Finding the share of Al replaced by In that gives AlN (zinc blende) the wanted band gap

The target is a band gap of 0.9 eV for AlN (zinc blende), within 0.2 eV, and the setting to be found is the share of Al replaced by In. All runs use PBEsol0 in VASP. Structural relaxation was done in advance with r2SCAN, and these calculations start from the relaxed structures. Runs are possible at 0, 25, 50, 75 and 100 % and at no other setting.

A first run at 0 % gives 5.2 eV. The starting setting sat at the edge of what is available, and the value it produced is too high. That leaves only settings on one side. Running 25 % next gives 4.4 eV. That step was in the right direction but too short. We go further, to 50 %, which gives 2.9 eV. A straight line through the last two runs reaches the target at about 83 %. The nearest available setting is 75 %, which gives 2.2 eV. Going the same way, further than before, the run at 100 % gives 1.0 eV. That result is close enough to 0.9 eV, and the search stops.

A complete record of the runs, kept in the order in which they were made, is given below.

```
share replaced (%)	band gap (eV)
0	5.2
25	4.4
50	2.9
75	2.2
100	1.0
```